The aim is to find, among 11 crystals that contain aluminium, one with a minimum direct gap of 1.90 eV within 0.07 eV. Candidates are calculated one by one using PBE in Elk.

Each candidate's mean atomic mass has already been determined and is shown in the following table.

| candidate | structure | mean atomic mass (u) |
|---|---|---|
| AlInP2 | P-4m2 | 51 |
| Al3AsP2 | I-4m2 | 36 |
| AlInO3 | P6_3/mmc | 38 |
| GaAlSb2 | P-4m2 | 85 |
| ScAlN2 | P4/mmm | 25 |
| AlIn2P3 | I-4m2 | 58 |
| ScAlO3 | R3c | 24 |
| GaAlP2 | R3m | 40 |
| AlAs | wurtzite | 51 |
| AlP | wurtzite | 29 |
| AlBSbP | P3m1 | 48 |

Earlier results for crystals that contain aluminium show that those with a higher mean atomic mass mostly have a smaller minimum direct gap, and this guides the choice of the next candidate.

The calculation for AlIn2P3, the first candidate, yields a minimum direct gap of 1.15 eV.

Since the value is too low, AlBSbP is tried next because of its lower mean atomic mass of 48 u. Its result is 1.09 eV.

The result for AlBSbP moved away from the target, contrary to the rule of thumb, so the mean atomic mass does not determine the outcome on its own. The search continues. As the value falls short of the target, a crystal with a lower mean atomic mass is chosen next. This is Al3AsP2, at 36 u, and the result is 1.89 eV.

That matches the target within the tolerance, and the search stops.